Choosing the biaxial strain in the (001) plane for a desired density in HfTiO4 (I-4m2)

Using LDA+U as run in SIESTA 5.4.2, calculations are performed for HfTiO4 (I-4m2) at several values of the biaxial strain in the (001) plane until its density lies within 0.007 g/cm³ of 6.494 g/cm³. For this question, the available settings are -1, 0, +1 and +2 %. Runs at any setting in between cannot be made.

The first calculation, at 0 %, gives 6.470 g/cm³. So far the value is too low. Since stretching a crystal usually lowers its density, the next setting should lie on the side that corrects this, and -1 % was chosen. It gave 6.507 g/cm³. The target of 6.494 g/cm³ lies between the results for -1 % and 0 %, which are neighbouring settings, yet neither result falls within the tolerance. The closest is -1 %, with 6.507 g/cm³. A straight line between the two results reaches the target at about -0.6 %.